In this section, the biaxial strain in the (010) plane was sought at which the in-plane stress of Al5InAs4P2 (Pmm2) reached -2.71 GPa to within 0.30 GPa. The runs were made with GFN1-xTB in tblite. Only the settings -2.4, -1.2, +1.2 and +2.4 % were open to calculation.

The search began at +1.2 %, where the value came out at 1.35 GPa. The value obtained so far was too high. Since more stretching needs more tensile stress, the next run used -1.2 %, which gave -1.35 GPa.

A straight line through the two most recent runs met the target at roughly -2.4 %. Since -2.4 % was the nearest available setting, it was taken next. It gave -2.66 GPa. With this value inside the tolerance, the search was complete after three runs.